We run VASP with LAK at several values of the biaxial strain in the (0001) plane until the minimum direct gap of GaAlSb2 (R3m) lies within 0.03 eV of 0.89 eV. The structures come from a prior relaxation with PBEsol. We restrict the calculations to the settings -1, 0, +1 and +2 %, since the setup admits no others.

At +2 %, the first calculation yields 0.42 eV. The value from the first run is too low. That run used an extreme setting, so the search moves to the one side left open and tries +1 %. The result is 0.66 eV.

Drawing a straight line through the last two results, we expect the target at about 0.0 %. The run at 0 %, the nearest setting, yields 0.90 eV. This is close enough to the target of 0.89 eV, and the protocol ends after three runs.

The table that follows gives the complete list of runs, ordered as we perform them.

| strain (%) | minimum direct gap (eV) |
|---|---|
| 2 | 0.42 |
| 1 | 0.66 |
| 0 | 0.90 |